Finding the biaxial strain in the (001) plane that gives MgZnW2O8 (P2) a chosen volume per atom

Our aim is a volume per atom of 11.245 Å³ for MgZnW2O8 (P2), within 0.020 Å³, by choosing the biaxial strain in the (001) plane. We find the right setting through PET-OMAD-S calculations done with UPET 0.3.1. We are restricted here to a fixed set of settings, namely 0, +1, +2 and +3 %.

A first run at 0 % gives a value of 10.957 Å³. We know that stretching a crystal usually gives it more volume. With the current value too low, this points to +2 % as the next setting, and the run there gives 11.233 Å³. Since this falls within the tolerance, the search ends after two runs.